Using PBEsol in VASP, we search for the biaxial strain in the (001) plane that gives Sr2ZrTiO6 (P4/mcc) a band gap of 2.54 eV, within a tolerance of 0.01 eV. In this set of calculations, runs are possible at 0, +1, +2 and +3 % and nowhere in between.

The first run, at 0 %, gives 2.61 eV. We started at the edge of the range and landed too high. From here the search can only go one way, so we try +2 %. This gives 2.47 eV. The last two runs, joined by a straight line, point to roughly +1.0 %. We take +1 %, the nearest option, which gives 2.54 eV. This lands close enough to 2.54 eV, and we stop.